The task: find the pressure at which In2Ge2O7 (C2/m) has a lattice parameter b of 8.682 Å, within 0.010 Å. We calculate with PBEsol in GPAW 26.7.0. Here the calculation accepts only a few settings, namely 0, 1.5, 3 and 6 GPa.

At 0 GPa, our first run yields 8.905 Å.

The last value is too high, and pressure usually shortens the lattice parameters. So we step to 3 GPa, where the calculation returns 8.797 Å.

We fit a straight line to the last two runs and read off about 6.2 GPa. The run at 6 GPa, nearest to that, gives 8.683 Å.

We are now within the tolerance, so no further run is needed. The search takes three runs in total.